## TiNbIr2O8 (Cmmm): volume per atom against pressure

Aim: find the pressure at which TiNbIr2O8 (Cmmm) has a volume per atom of 10.66 Å³, within 0.02 Å³. Method: PET-OMAD-S, run in UPET. The choice is restricted to 0, 4, 8 and 12 GPa.

At 0 GPa, the first calculation gives 10.84 Å³. So far the result is too high. It is known that pressure lowers the volume per atom. The search therefore moves to 4 GPa, which gives 10.67 Å³. This is close enough, and the search ends.